## Finding a crystal with a wanted electron affinity among films that contain phosphorus

There are 10 films that contain phosphorus to choose from, and the one wanted has an electron affinity of 4.30 eV, to within 0.03 eV. Its electron affinity is found by calculations with PW91 in GPAW, done for one candidate after another. The crystal structures used here had been relaxed beforehand with a different method, PBE. For each candidate, the band gap has been calculated before, and the values are given in the table below.

```
candidate           crystal structure                    film  band gap (eV)
Ga2PN(11-20)                     P3m1                   7.1 Å           1.06
GaIn2As2P(100)                   Imm2                   4.2 Å           1.61
Al4Ga6Sb5P5(11-20)                  –   9 Å, P at the surface           0.53
Ga2AsP(110)                    Pmc2_1                   6.9 Å           1.36
ZnSiP2(110)                     I-42d                  17.2 Å           0.93
Al2GaAs2P(010)                      –  12 Å, P at the surface           1.08
Al2Ga4Sb4AsP(010)                   –   9 Å, P at the surface           0.66
Ga5AsP4(100)                     Imm2                   5.9 Å           0.49
AlIn2AsP2(11-20)                 P3m1                  10.4 Å           1.15
ScPO4(110)                   I4_1/amd                   4.7 Å           4.03
```

Among films that contain phosphorus, the electron affinity has mostly been found to decrease as the band gap becomes larger in earlier results, so this helped decide which candidate to try next.

The search starts with GaIn2As2P(100), which gives 3.67 eV. The value is too low. The next choice is therefore Ga5AsP4(100), which has a smaller band gap of 0.49 eV, and its result is 4.90 eV. The last two results give a straight line. The target lies at a band gap of about 1.04 eV. Of the candidates left, Ga2PN(11-20) is closest (1.06 eV). It gives 4.31 eV. Since this lies within the tolerance, this crystal is the one being searched for.